### Finding a crystal with a wanted volume per atom among crystals of space group P4/mmm

Among 12 crystals of space group P4/mmm, which has a volume per atom of 14.908 Å³? We accept a deviation of 0.090 Å³. The volume per atom comes from PBE calculations in CP2K, one candidate at a time.

We already have the mean atomic mass for all candidates. The table lists it.

```
candidate   mean atomic mass (u)
HfTiPC                     67.34
Zr2SN                      57.13
FePd                       81.13
ZrSnPb2O6                  72.03
Ti2PN                      35.18
Ca2TiPbO6                  43.12
Pb2TeSe                   155.24
Lu2YBiO6                   74.38
GaAlN2                     31.18
Hf2SnPbO6                  77.89
Ba3Hf2TaO9                 72.93
CsGaRe2O6                  67.10
```

A guide for crystals of space group P4/mmm: when the mean atomic mass is higher, the volume per atom is mostly larger. Earlier results show this.

First comes Ca2TiPbO6, with a result of 13.707 Å³.

The value is too low. Next comes Zr2SN, whose mean atomic mass is higher, at 57.13 u. It gives 14.970 Å³.

So this crystal is the one. The search took two runs.